The task was to find which of 11 crystals that contain cadmium had a band gap of 3.04 eV, within 0.07 eV. The band gap was calculated with r2SCAN0 in VASP 6.6.1 for one candidate at a time. All structures used here had first been relaxed with PBEsol.

Before the search, the mean atomic mass of every candidate was already known. The values are listed here.

| candidate | mean atomic mass (u) |
|---|---|
| MgCdSe2 (P3m1) | 73.7 |
| CdS (P3m1) | 72.2 |
| Zn3CdS4 (P-43m) | 54.6 |
| ZnCd2Hg2S5 (Imm2) | 85.2 |
| Mg3CdO4 (P-43m) | 31.2 |
| K2ZnCdAs2 (P-6m2) | 67.6 |
| MgCdTe2 (P3m1) | 98.0 |
| MgCdS2 (P3m1) | 50.2 |
| MgZn2CdO4 (Amm2) | 41.4 |
| ZnCdO2 (Cmmm) | 52.4 |
| Zn3CdSe4 (P-43m) | 78.1 |

We used a trend seen in earlier results for crystals that contain cadmium: a higher mean atomic mass mostly went with a smaller band gap. The first candidate was MgZn2CdO4, whose band gap came out at 3.26 eV. Because the last result was too high, MgCdS2, with a higher mean atomic mass of 50.2 u, was calculated next and gave 4.07 eV. With MgCdS2, the result moved away from the target although the rule of thumb suggested otherwise, so the mean atomic mass was not the only factor at work. The search continued. Since the value was too high, the next candidate had a higher mean atomic mass. This was CdS, with a mean atomic mass of 72.2 u, and it gave 3.06 eV. This crystal met the requirement, and no further candidates were checked.